This report covers a search among 10 films that contain silver for an ionisation energy of 5.60 eV within 0.04 eV. Each candidate is calculated separately with PBEsol in VASP. Relaxation of the structures had been done separately with PBE. Starting point: band gap per candidate, from earlier calculations.

```
candidate,crystal structure,film,band gap (eV)
BaAg2S2(11-20),P-3m1,8.8 Å,1.0
AgGaS2(110),I-42d,8.2 Å,1.6
AgCl(001),rock salt,16.8 Å,0.9
AlAgO2(11-20),R-3m,8.7 Å,1.4
TlAgTe(010),Pnma,9.9 Å,1.2
CuAgBr2(11-20),R3m,8.4 Å,1.0
CuAgCl2(11-20),P3m1,5.9 Å,1.5
AlAgSe2(110),I-42d,8.5 Å,1.6
BaAg2SnSe4(010),I222,11.6 Å,1.0
AgBiS(010),Pnma,6.6 Å,0.5
```

Earlier results for films that contain silver show that those with a larger band gap mostly have a higher ionisation energy. This guides the choice of candidates.

The first candidate is AgGaS2(110). Its ionisation energy comes out as 5.99 eV. The result is too high. AlAgO2(11-20), with a smaller band gap (1.4 eV), follows and gives 5.34 eV. A straight line through the two latest points meets the target near a band gap of 1.5 eV, so CuAgCl2(11-20) (1.5 eV) is chosen. Result: 5.64 eV. CuAgCl2(11-20) gives 5.64 eV, which is within tolerance. The search is complete after three runs.